## How the biaxial strain in the (0001) plane can be chosen to give MgHgS2 (R3m) a required minimum optical phonon frequency

The task is to find the biaxial strain in the (0001) plane at which MgHgS2 (R3m) has a minimum optical phonon frequency of 45.6 cm⁻¹, allowing a deviation of 0.4 cm⁻¹. To do so, we perform calculations with PBEsol in VASP. Only the settings -3, -1.5, 0, +1.5 and +3 % are available for the calculations.

The first run, at 0 %, gives 43.7 cm⁻¹.

So far the result is too low. To find out which direction raises it, we try −1.5 % and obtain 41.6 cm⁻¹.

A linear estimate from the last two runs places the target near +1.4 %. The closest setting we can use is +1.5 %, and there the result is 45.8 cm⁻¹.

This lies within the tolerance, and we stop the search at this point.